# TaNbN2 (Ama2): the biaxial strain in the (100) plane needed for a target in-plane stress

This search finds the biaxial strain in the (100) plane that gives TaNbN2 (Ama2) an in-plane stress of -12.22 GPa, within 1.00 GPa. Each run is a PBE calculation in VASP 6.6.1. The accessible settings are limited to -1.6, -0.8, +0.8 and +1.6 %.

Starting at +0.8 %, the value is 5.84 GPa.

It is known that more stretching needs more tensile stress. The value so far is too high, so the search continues with -1.6 %, which yields -12.91 GPa.

At -1.6 %, the value of -12.91 GPa meets the target of -12.22 GPa. The search took two runs.

By interpolation, the setting for exactly -12.22 GPa is about -1.512 %.